Which of 10 point defects in crystals that contain magnesium has a change in volume per atom of 6.64 %, within 0.30 %? I calculate the change in volume per atom candidate by candidate with r2SCAN in GPAW. Known values of the distance to the site's neighbours, from earlier calculations, for each candidate:

| candidate | crystal structure | defect | mean distance to neighbours (Å) |
|---|---|---|---|
| MgSn2Se2S | P-3m1 | Cl-doped, cell of 24 atoms | 3.0149 |
| Mg2Pb4SeS5 | P3m1 | Sb-doped, cell of 36 atoms | 2.8771 |
| MgAl2C2 | P-3m1 | Ag-doped, cell of 45 atoms | 2.6926 |
| BaMg2Bi2 | P-3m1 | 25% Sn | 2.9581 |
| MgZnGeO4 | Imma | Au-doped, cell of 28 atoms | 2.2766 |
| MgCd2Te2Se | P3m1 | Bi-doped, cell of 24 atoms | 2.8395 |
| MgO | rock salt | 12.5% F | 2.2127 |
| MgZn2Se3 | P3m1 | Cd-doped, cell of 24 atoms | 2.6256 |
| Mg4CdAg5 | P4/mmm | 25% In | 2.9685 |
| Mg7ZnO8 | Cmmm | 14.3% Au | 2.2746 |

Earlier results for point defects in crystals that contain magnesium show that those with a larger distance to the site's neighbours mostly have a smaller change in volume per atom. I use this to guide the choice of the next candidate.

Run 1: Ag-doped MgAl2C2, with a change in volume per atom of 0.98 %. Too low. The next candidate has a smaller distance to the site's neighbours: MgO with 12.5% F (2.2127 Å). The result is 6.36 %. This is the crystal sought. The search is complete.